**Finding the strain along [100] under uniaxial stress that gives TiSi2 (Fddd) a target volume per atom**

This search looks for the strain along [100] under uniaxial stress that brings the volume per atom of TiSi2 (Fddd) to 14.145 Å³, to within 0.020 Å³, using PBE calculations in GPAW 26.7.0. The set of permitted settings is limited to -1.5, -0.75, 0, +0.75 and +1.5 %.

A first calculation at 0 % gives 14.207 Å³. -1.5 % is chosen next because the value is too high and stretching a crystal usually gives it more volume. The calculation returns 14.059 Å³. The linear estimate from the last two runs is about -0.63 %. The run at -0.75 %, the closest available setting, gives 14.134 Å³. With this result inside the tolerance, the workflow finishes after three runs.